**Finding the strain along [001] under uniaxial stress that gives FeSn2 (I4/mcm) a chosen density**

At what strain along [001] under uniaxial stress does the density of FeSn2 (I4/mcm) come to 8.38 g/cm³, give or take 0.01 g/cm³? This search answers the question with PBE calculations run in VASP. Runs are available at -2, -1, 0, +1 and +2 % and at no other settings.

A first calculation at 0 % returns 8.49 g/cm³. The value obtained so far is too high. Since stretching a crystal usually lowers its density, the next run uses +2 %, which gives 8.38 g/cm³. The result is close enough to the target of 8.38 g/cm³, and no further runs are needed.